This section looks for one among 13 antimony-doped crystals with a substitution energy of 0.810 eV, within 0.200 eV. Candidates are calculated one at a time with r2SCAN in the unnamed plane-wave code. For each candidate, the change in volume per atom is already known from earlier calculations. The following table gives these values.

| candidate | crystal structure | defect | change in volume (%) |
|---|---|---|---|
| MgZnCd2Te4 | Amm2 | Sb-doped, cell of 32 atoms | -0.06 |
| Bi | R-3m | Sb-doped, cell of 32 atoms | -0.37 |
| SiC | P6_3mc | Sb-doped, cell of 32 atoms | 3.01 |
| Si3Ge2 | C2/m | Sb-doped, cell of 40 atoms | 0.93 |
| Ti2Sn | P6_3/mmc | Sb-doped, cell of 36 atoms | -0.04 |
| HfTiSe4 | Pc | Sb-doped, cell of 24 atoms | 1.29 |
| Mg3TeS2 | P3m1 | Sb-doped, cell of 24 atoms | 2.53 |
| AlAgHg2S4 | I-42m | Sb-doped, cell of 32 atoms | 2.21 |
| SiGe4Sn3 | P-43m | Sb-doped, cell of 32 atoms | 0.92 |
| GaAs | zinc blende | Sb-doped, cell of 32 atoms | 3.13 |
| BaZrO3 | I4/mcm | Sb-doped, cell of 30 atoms | 0.39 |
| Nb3Si | Pm-3n | Sb-doped, cell of 32 atoms | 1.49 |
| CaP | P-62m | Sb-doped, cell of 72 atoms | 0.81 |

For antimony-doped crystals, a larger change in volume per atom mostly goes with a higher substitution energy. The search uses this as a guide. The search begins with Sb-doped GaAs, which gives 2.789 eV. Since this is too high, Sb-doped AlAgHg2S4 is chosen next. Its change in volume per atom, 2.21 %, is smaller. It gives 1.873 eV. A straight line through the last two results puts the target at a change in volume per atom of about 1.14 %. Of the candidates left, Sb-doped HfTiSe4 comes nearest, at 1.29 %. It gives 2.010 eV. For Sb-doped HfTiSe4, the value moved away from the target, against the rule. The change in volume per atom alone does not decide the result. The search continues. Since the result lies above the target, we turn to a crystal with a smaller change in volume per atom, namely Sb-doped CaP (0.81 %), which yields 0.806 eV. This crystal fits. Four runs were made in all.